The question is which of 12 crystals of three elements reaches a band gap of 1.578 eV, to within 0.100 eV. Each candidate is calculated in turn using PBE+D3(BJ) in Quantum ESPRESSO. All structures used here had first been relaxed with PBE. The candidates and their known mean atomic masses are listed in the table.

| candidate | mean atomic mass (u) |
|---|---|
| GaInP2 (P3m1) | 61.6 |
| AlCuTe2 (I-42d) | 86.4 |
| SnSiO4 (Cc) | 35.1 |
| AlBiO3 (R3m) | 56.8 |
| AlInP2 (P-4m2) | 50.9 |
| Cu6SeS5 (P3m1) | 51.7 |
| AlBi3O6 (R3) | 75.0 |
| In8Sb3P5 (Pm) | 89.9 |
| Si2GeN4 (P2_1/m) | 26.4 |
| GaIn4Sb5 (R3m) | 113.8 |
| LiNO3 (R3m) | 13.8 |
| Na3BrCl2 (Immm) | 36.6 |

The choice was guided by earlier results for crystals of three elements, among which those with a higher mean atomic mass mostly have a smaller band gap.

1. Starting with SnSiO4, the calculated band gap is 2.842 eV.
2. Because this is too high, we move to a higher mean atomic mass and calculate GaInP2, whose mean atomic mass is 61.6 u. This gives 0.649 eV.
3. A linear estimate from the last two results points to a mean atomic mass of about 50.4 u. The closest remaining candidate is AlInP2, with 50.9 u, which gives 1.565 eV.

This crystal meets the target within the tolerance, which ended the search after three runs.